To find the strain along [001] under uniaxial stress that gives Ti3PtSi4 (Pm) a mean nearest-neighbour distance of 2.476 Å within 0.001 Å, I ran a series of r2SCAN calculations with VASP 6.6.1. I could run the calculations only at the following settings: -4.5, -3, -1.5 and 0 %.

The starting point was -4.5 %, where the value came out as 2.482 Å.
At the extreme setting used first, the result came out too high. This left settings on one side only, and the following run, at -3 %, gave 2.476 Å.
The result meets the target of 2.476 Å within the tolerance, which ended the search after two runs.